### Selecting one of the crystals that contain gallium by its volume per atom

The volume per atom of 10 crystals that contain gallium is not yet known. One with 22.636 Å³, within 0.600 Å³, is wanted. They are calculated one at a time with LAK in VASP. The mean atomic mass of each candidate is listed below. These values are already known.

| candidate | structure | mean atomic mass (u) |
|---|---|---|
| GaAlN2 | R3m | 31 |
| GaC | P6_3/mmc | 41 |
| GaAs3N4 | P-4m2 | 44 |
| GaCuS2 | P3m1 | 49 |
| Ga2AsP | P-4m2 | 61 |
| AlGaSbAs | P3m1 | 73 |
| Al2GaInSe6 | R3 | 71 |
| Ga2InN3 | Imm2 | 49 |
| Ga2InB2N5 | I-4m2 | 35 |
| Ga4Sb3P | P-43m | 84 |

Earlier results on crystals that contain gallium give a trend. Where the mean atomic mass is higher, the volume per atom is mostly larger. The choice of candidate follows it.

The search starts with Ga4Sb3P. The result is 28.088 Å³. Since this exceeds the target, the search moves to a lower mean atomic mass. Al2GaInSe6 has 71 u and gives 22.698 Å³. This is the crystal that was sought. The search ends.